**Share of Sn replaced by Al and the density of SrLiSn (P6_3/mmc): locating a target value**

Exercise: at which share of Sn replaced by Al does the density of SrLiSn (P6_3/mmc) reach 3.303 g/cm³, within 0.090 g/cm³? We answer this with calculations using PBEsol in VASP. The allowed settings are 0, 25, 50, 75 and 100 %. We cannot run a calculation at any other setting.

The first setting is 75 %. The value there is 2.902 g/cm³.
The value is below the target. We do not yet know the direction. A second run at 100 % gives 2.434 g/cm³.
A straight line through the last two runs reaches the target at about 54 %. The nearest setting available is 50 %. It gives 3.365 g/cm³.
This value is close enough to the target of 3.303 g/cm³. The search stops here.